We search for the biaxial strain in the (110) plane that brings the volume per atom of Hf3NbO8 (P-4m2) to 10.766 Å³, with a tolerance of 0.030 Å³. Each run uses r2SCAN in VASP 6.6.1. The calculations can be set up for the following settings and no others: -1.6, -0.8, 0, +0.8 and +1.6 %.

Starting at +1.6 % gives 11.103 Å³. So far the result is too high. We know that stretching a crystal usually gives it more volume. This points to +0.8 % as the next setting, which gives 10.972 Å³. A straight line through the last two runs reaches the target at about -0.46 %. The nearest available setting is -0.8 %, which gives 10.710 Å³. Since the runs at -0.8 % and +0.8 % bracket the target, we try 0 % in between and get 10.841 Å³. The target of 10.766 Å³ falls between the results for -0.8 % and 0 %. These are neighbouring settings, and no setting between them is available. Neither result is close enough. The nearest is -0.8 %, with 10.710 Å³, and a straight line between the two results reaches the target at roughly -0.46 %.